**A search for a set maximum instantaneous d-shell moment across crystals of two elements**

Goal: pick, from 12 crystals of two elements, a crystal with a maximum instantaneous d-shell moment of 1.66 μB within 0.02 μB. The maximum instantaneous d-shell moment comes from PBEsol+DMFT runs in w2dynamics 1.1.5 on the bands of Quantum ESPRESSO 7.5, one candidate at a time. Before these runs, r2SCAN relaxes each crystal structure. The calculations assume a paramagnet at 600 K.

The table below lists the maximum lasting d-shell moment of each candidate from earlier calculations.

| candidate | structure | max. lasting moment of a d shell (μB) |
|---|---|---|
| Pd3Sn | Fm-3m | 0.01 |
| NbS | I4_1md | 0.10 |
| VW | Cmmm | 0.23 |
| TiW | Fd-3m | 0.26 |
| FePt3 | Cu3Au type | 2.92 |
| TiAl | P4/mmm | 0.31 |
| Al3Co2 | P-3m1 | 0.19 |
| Ni3Mo | Pmmn | 0.15 |
| MoSi2 | I4/mmm | 0.00 |
| Pt2Mo | I4/mmm | 0.35 |
| Nb2Ru | I4/mmm | 0.13 |
| RuGe | P2_13 | 0.09 |

Earlier results for crystals of two elements show that a larger maximum lasting d-shell moment mostly goes with a larger maximum instantaneous d-shell moment. This guides the choice of the next candidate. Starting with Nb2Ru, we obtain 1.73 μB. To bring the value down, we pick a crystal with a smaller maximum lasting d-shell moment, MoSi2 at 0.00 μB. It gives 1.66 μB. This crystal meets the target of 1.66 μB, so the search ends after two runs.